### Finding the thickness of a hydrogen-capped film with (110) faces for a target band gap in Si (diamond)

The task is to find the thickness of a hydrogen-capped film with (110) faces that gives Si (diamond) a band gap of 0.98 eV. The result may differ from the target by 0.04 eV. Each run uses PBE in VASP 6.6.1. We can run calculations at the following settings only: 3.9, 7.7, 11.6 and 15.5 Å.

The first setting tried is 15.5 Å. The calculation gives 0.90 eV. The first run was made at a setting at one end of the range, and its value was too low, so only settings on one side remain. The next run therefore uses 11.6 Å, which gives 1.00 eV. This value is close enough to 0.98 eV. The search ends after two runs.